SevenNet-0 calculations in SevenNet are run on 13 crystals of space group R3m, one at a time, until one shows an elastic constant C11 of 55.9 GPa within 7.0 GPa.

The table lists the mean nearest-neighbour distance of each candidate, taken from earlier calculations.

```
candidate      mean nearest-neighbour distance (Å)
Cd3PbSe4                                     2.718
BaSnO2                                       2.271
AlGa3Cd4As4S4                                2.439
Mg2ZnCd2Te5                                  2.788
Al2PN                                        2.012
TaWCN                                        2.182
LiMg2Cd3O8                                   2.086
HfTiPb2O6                                    2.075
Si2Sn2C                                      2.268
Al5As3P2                                     2.416
Si3GeSnC3                                    1.964
Al2Ga5Sb4As3                                 2.556
Zn3CdHgS5                                    2.407
```

Earlier results for crystals of space group R3m show that those with a larger mean nearest-neighbour distance mostly have a lower elastic constant C11. This guides the choice.

For Zn3CdHgS5, the first candidate, the calculated elastic constant C11 is 92.4 GPa. This is too high, so the next candidate has a larger mean nearest-neighbour distance: Al2Ga5Sb4As3, at 2.556 Å. It gives 74.5 GPa. By a linear estimate, the target corresponds to a mean nearest-neighbour distance of about 2.711 Å. The next candidate is Cd3PbSe4, nearest at 2.718 Å, which gives 52.2 GPa. With this result, the crystal fits the target of 55.9 GPa, and no further candidates are needed. The search took three runs.